# A search of crystals that contain sulfur for a specified band gap

From 11 crystals that contain sulfur, a crystal is to be identified whose band gap is 0.16 eV, within 0.02 eV. The band gap is obtained one candidate at a time from optB86b-vdW calculations in VASP.

Earlier calculations give the following values of formation energy for the candidates.

```
candidate    structure  formation energy (eV/atom)
Bi4Te4SeS         P2/m                       -0.32
ReWS4            P-3m1                       -0.69
InTlS2            I222                       -0.44
InS             I4/mcm                       -0.56
MgZn3TeSe2S         Pm                       -0.74
Zn3HgTeSe2S         Pm                       -0.47
Sn4TeSeS2           Pm                       -0.48
Sb4Te3S3          C2/m                       -0.20
ReWTe2S2          P3m1                       -0.26
Zn3PbTeSe2S         Pm                       -0.50
TaVS5           P2_1/m                       -0.71
```

Among crystals that contain sulfur, the band gap has in earlier results mostly fallen as the formation energy rises, and the search is guided accordingly.

1. The search begins with Sb4Te3S3. Its band gap is calculated to be 0.00 eV.
2. As the value falls short of the target, the next candidate should have a lower formation energy. This is ReWTe2S2, at -0.26 eV/atom, which gives 0.00 eV.
3. To raise the result, the search moves to a lower formation energy: Bi4Te4SeS, with -0.32 eV/atom, gives 0.17 eV.

This lies within the tolerance, and the crystal is accordingly the one sought.